I looked for the thickness of a film with (010) faces at which TaNbP2 (Pmm2) has a density of states near the Fermi level of 0.47 states/eV per atom, within 0.02 states/eV per atom. The runs used PBEsol in Quantum ESPRESSO. The calculations can only be done at 5, 8.3, 11.6 and 14.9 Å, so those are the values to pick from.

I began with a run at 5 Å. It came out at 0.80 states/eV per atom.

The value from the first run was too high, and that run already used an extreme setting. So the search can only go one way. 11.6 Å comes next and gives 0.48 states/eV per atom.

This lies within the tolerance of the target. The search took two runs.